This search asks which of 12 films with (100) faces reaches a minimum direct gap of 1.44 eV, within 0.07 eV. We use r2SCAN+rVV10 in the unnamed plane-wave code and calculate one candidate at a time. We begin with what earlier calculations tell us: the mean nearest-neighbour distance of every candidate, shown in the table below.

| candidate | crystal structure | film | mean nearest-neighbour distance (Å) |
|---|---|---|---|
| CuSbS2(100) | Pnma | 12.0 Å | 2.3328 |
| LaZnPO(100) | P4/nmm | 12.0 Å | 2.3478 |
| ZrTi3O8(100) | Cmmm | 9.9 Å | 1.8944 |
| WO3(100) | P4/ncc | 13.1 Å | 1.7875 |
| Ca2PtO4(100) | Pbam | 5.7 Å | 2.0664 |
| BaSrCa2Sb2O(100) | I4mm | 9.6 Å | 2.7353 |
| Sr3SiO(100) | Pnma | 14.1 Å | 2.6366 |
| GaAg2BS4(100) | I-4 | 13.7 Å | 2.1203 |
| Sr2Ca2BiSbO(100) | I4mm | 9.5 Å | 2.7228 |
| Cu2GeTeS2(100) | Imm2 | 7.8 Å | 2.2763 |
| ThHfSi2O8(100) | I-4m2 | 3.4 Å | 1.7142 |
| Pb7SeS6(100) | C2/m | 8.6 Å | 2.7244 |

To choose among the candidates, we relied on a trend seen in earlier results for films with (100) faces: a larger mean nearest-neighbour distance mostly goes with a smaller minimum direct gap.

We begin the search with ZrTi3O8(100) and obtain a minimum direct gap of 1.92 eV. That lies above the target, so we move to GaAg2BS4(100), which has a larger mean nearest-neighbour distance of 2.1203 Å. The calculation gives 1.70 eV. The last two results define a straight line, which meets the target at a mean nearest-neighbour distance of about 2.3873 Å. Of the remaining candidates, LaZnPO(100) with 2.3478 Å is nearest to this, and it gives 1.39 eV. So this is the crystal that was sought, and the search ends at this point.